The aim is to find the pressure at which KScTi2O6 (I-42m) has a lattice parameter a of 5.224 Å to within 0.006 Å, using PBEsol in VASP 6.6.1. We can carry out calculations at 0, 3, 6 and 12 GPa, and at no other settings.

A first calculation at 0 GPa yields 5.287 Å.

So far the result is too high, and pressure usually shortens the lattice parameters. That points to 6 GPa, which gives 5.224 Å. This is close enough to 5.224 Å, and the search ends after two runs.